Crystals of three elements: picking a crystal by its band gap

The task is to find, among 11 crystals of three elements, one with a band gap of 2.97 eV, to within 0.20 eV. Each candidate needs its own mBJ calculation in VASP 6.6.1. The crystal structures were relaxed with PBEsol before these calculations.

The mean atomic mass is known for all candidates and appears in the following table.

```
candidate,structure,mean atomic mass (u)
NaSbS2,R-3m,52.22
Zn2CdS3,P3m1,56.56
BaMoO4,I4_1/a,49.55
InAlN2,P-4m2,42.45
Sc2AlN3,Immm,26.49
ScGaN2,P-4m2,35.67
SnPbSe2,P4/mmm,120.96
Sn2P2O7,P2_1/c,37.40
AlIn3O6,R3,46.74
KMgF3,cubic perovskite,24.08
Hg2SeS,P3m1,128.05
```

The choice follows a trend from earlier results for crystals of three elements. Where the mean atomic mass is higher, the band gap is mostly smaller.

The first candidate is BaMoO4, and its band gap comes out as 4.67 eV.

The result lies above the target. You move to a higher mean atomic mass and pick Zn2CdS3 (56.56 u), which yields 2.97 eV.

That matches the target of 2.97 eV, and the search ends after two runs.